We looked for a crystal with a formation energy of -1.6854 eV/atom, within 0.1000 eV/atom, among 9 crystals that contain scandium. Each candidate was calculated in turn with LDA in CP2K. Values of the mean nearest-neighbour distance, known for each candidate from earlier work, are given in the table below.

| candidate | structure | mean nearest-neighbour distance (Å) |
|---|---|---|
| Sc2O3 | R-3 | 2.0330 |
| Sc2O3 | R3m | 2.0203 |
| YSc2In2N5 | R3m | 2.2701 |
| ScAl3N4 | Pm-3m | 2.0748 |
| ScGeSbS4 | I-4m2 | 2.5588 |
| ScAlIn2O6 | Cm | 1.9665 |
| Sc2AlGaN4 | R3m | 2.1216 |
| Sc2GeTe2S2 | R3m | 2.5796 |
| Sc6GaN7 | R-3m | 2.1952 |

Among crystals that contain scandium, a larger mean nearest-neighbour distance had mostly gone with a higher formation energy in earlier results. The choice of candidates followed this trend.

Starting with Sc2O3 (R3m), the calculation gave -3.8050 eV/atom.

The value lay below the target. The next candidate therefore had a larger mean nearest-neighbour distance: ScGeSbS4, with 2.5588 Å, which gave -0.8750 eV/atom.

The value lay above the target. The next candidate therefore had a smaller mean nearest-neighbour distance: YSc2In2N5, with 2.2701 Å, which gave -1.3658 eV/atom.

By a linear estimate through the last two results, the target lay at a mean nearest-neighbour distance of about 2.0821 Å. Of those not yet calculated, ScAl3N4, at 2.0748 Å, came closest. It gave -1.6941 eV/atom.

This crystal was therefore the one sought, and the search ended after four runs.